# Which number of layers gives Zn2PI (R3m) the minimum direct gap we want?

In this exercise, we look for the number of layers at which Zn2PI (R3m) has a minimum direct gap of 0.93 eV, to within 0.01 eV. The calculations use PBE+D3(BJ) in VASP. In this exercise, calculations are limited to 1, 2, 3 and 4 layers.

Our first run is at 1 layer. The result is 1.18 eV. Our first run sat at the end of the range of settings, and its value came out too high. Only settings on one side remain, so we try 3 layers next, which gives 0.98 eV. The direction was right, the step too small. At 4 layers, further along, the result is 0.93 eV. That is close enough to the target of 0.93 eV, and we stop after three runs.

Here are all of these runs together, in the order we carried them out.

| layers | minimum direct gap (eV) |
|---|---|
| 1 | 1.18 |
| 3 | 0.98 |
| 4 | 0.93 |